Screening crystals of space group R-3c that contain oxygen for a target band gap

This search aimed to find, among 11 crystals of space group R-3c that contain oxygen, one whose band gap came within 0.200 eV of 3.707 eV. Each candidate was calculated in turn with LDA using VASP. The formation energy of each candidate was already known from earlier calculations and is listed below.

```
candidate  formation energy (eV/atom)
YCrO3                           -3.09
YAlO3                           -3.78
LaCoO3                          -2.67
W2Pb3O9                         -2.02
LiNO3                           -1.37
TaCuO3                          -2.36
In2O3                           -1.93
La2O3                           -3.73
Lu2O3                           -4.10
ScAlO3                          -3.63
LaAlO3                          -3.79
```

In selecting candidates, I relied on the trend found earlier for crystals of space group R-3c that contain oxygen: those with a higher formation energy mostly showed a smaller band gap.

The first candidate was W2Pb3O9, whose band gap came out as 2.644 eV. Since the result was too low, the next candidate was chosen with a lower formation energy. This was LaCoO3 (-2.67 eV/atom), which gave 0.000 eV. The result for LaCoO3 moved away from the target, against the rule of thumb, which showed that the formation energy was not all that mattered. The search was continued. To bring the value up, the search moved to a lower formation energy: Lu2O3, with -4.10 eV/atom, gave 4.545 eV. A linear estimate from the last two results put the target near a formation energy of -3.84 eV/atom. The closest remaining candidate was LaAlO3 (-3.79 eV/atom), which gave 3.903 eV. It was thus the crystal the search had aimed at, and no further candidates were examined.